The aim was a band gap of 1.861 eV for YSc2In2N5 (Immm), within 0.007 eV, by varying the biaxial strain in the (001) plane. Calculations used HSEsol in the unnamed plane-wave code. The structures used here had been relaxed with PBE. Only -0.8, 0, +0.8 and +1.6 % are available as settings for the runs.

A first calculation at 0 % yields 1.961 eV. The value is too high, and one run does not show which way to go. A run at -0.8 % gives 2.003 eV. A straight line through the last two runs reaches the target at about +1.90 %. The nearest available setting is +1.6 %, which gives 1.856 eV. This meets the target within the tolerance. The search required three runs.